Screening crystals that contain selenium by density

Among 8 crystals that contain selenium, which one has a density of 7.00 g/cm³ (within 0.10 g/cm³)? We compute candidates singly with revPBE+D3(BJ) in VASP. The candidates and their known mean atomic masses:

<table>
<tr><th>candidate</th><th>structure</th><th>mean atomic mass (u)</th></tr>
<tr><td>Sb8Te10SeS</td><td>P-1</td><td>118</td></tr>
<tr><td>Se2S</td><td>C2</td><td>63</td></tr>
<tr><td>NaAlSeS</td><td>R3m</td><td>40</td></tr>
<tr><td>Al2TeSe</td><td>R3m</td><td>65</td></tr>
<tr><td>In2TeSe</td><td>R3m</td><td>109</td></tr>
<tr><td>SnSe2</td><td>CdI2 type</td><td>92</td></tr>
<tr><td>Zn2SeS</td><td>P-4m2</td><td>60</td></tr>
<tr><td>Bi2TeSe</td><td>P3m1</td><td>156</td></tr>
</table>

We let earlier results guide the choice: for crystals that contain selenium, the density is mostly higher where the mean atomic mass is higher.

1. A first calculation for Al2TeSe yields 4.05 g/cm³.
2. The result falls short of the target. Next comes Sb8Te10SeS, whose mean atomic mass is higher at 118 u, and it yields 6.61 g/cm³.
3. Too low, so we turn to a higher mean atomic mass and pick Bi2TeSe (156 u). The result is 8.49 g/cm³.

We now compare the remaining candidates with the range that the search rule and the results define: a mean atomic mass between 118 u and 156 u. None of them lies inside it, and the search closes here. The nearest value so far is 6.61 g/cm³, for Sb8Te10SeS.